We search 12 crystals of space group I-4m2 for one whose mean nearest-neighbour distance equals 2.2259 Å within 0.0200 Å. Each candidate requires a calculation with PET-MAD-S 1.6, carried out in UPET 0.3.1.

The table below lists the candidates together with their mean atomic mass, which is already known.

| candidate | mean atomic mass (u) |
|---|---|
| W4SN | 130.2 |
| LiTa2BiN4 | 79.2 |
| ZrHfNb2N4 | 63.9 |
| MgCd2S3 | 57.6 |
| Zn4SnS5 | 54.1 |
| Si4C | 24.9 |
| YAgSO | 61.2 |
| Ga5As3P2 | 63.5 |
| GaSn | 94.2 |
| VMoC | 53.0 |
| TiMoC | 51.9 |
| AlGa2Sb3 | 88.6 |

Since earlier results for crystals of space group I-4m2 show that a higher mean atomic mass mostly comes with a larger mean nearest-neighbour distance, the candidates are chosen with this in mind. The calculation for VMoC, the first candidate, yields 1.9887 Å. Since the value lies below the target, AlGa2Sb3 follows, with its higher mean atomic mass of 88.6 u. It yields 2.6632 Å. From the last two results, a linear estimate places the target near a mean atomic mass of 65.5 u. ZrHfNb2N4, with 63.9 u, is the nearest candidate left and gives 2.2372 Å. This agrees with the target of 2.2259 Å within the tolerance, which identifies the crystal sought after three runs.